Target: a mean nearest-neighbour distance of 2.3344 Å for GaP (wurtzite), within 0.0010 Å. The biaxial strain in the (0001) plane is varied. Runs use PET-MAD-S 1.6 in UPET 0.3.1. Runs are available only at -1.5, -1, -0.5 and 0 %.

The search starts at 0 %. The result is 2.3578 Å. The value so far is too high. Since stretching a crystal usually moves its atoms apart, the next setting is -0.5 %. It gives 2.3498 Å. A straight line through the last two runs reaches the target at about -1.46 %. The nearest setting available is -1.5 %. It gives 2.3344 Å. This is within the tolerance. The search ends.